## Finding the biaxial strain in the (110) plane that gives NiSi2 (fluorite) the wanted density

To find the biaxial strain in the (110) plane that brings the density of NiSi2 (fluorite) to 4.833 g/cm³, within a tolerance of 0.009 g/cm³, a sequence of r2SCAN calculations was run with VASP. It should be kept in mind that the available settings are limited to 0, +0.75, +1.5 and +2.25 %.

A calculation at 0 % provides the starting value of 4.899 g/cm³. The result so far was too high, and since stretching a crystal usually lowers its density, the next run used +0.75 %, which gave 4.852 g/cm³. The last step went in the right direction but not far enough, so the next run is made further on, at +1.5 %, giving 4.808 g/cm³. Although the neighbouring settings +0.75 % and +1.5 % bracket the target of 4.833 g/cm³, neither result lies within the tolerance, so no setting meets the requirement. Of the two, +0.75 % comes closest with 4.852 g/cm³, and linear interpolation places the target at about +1.07 %.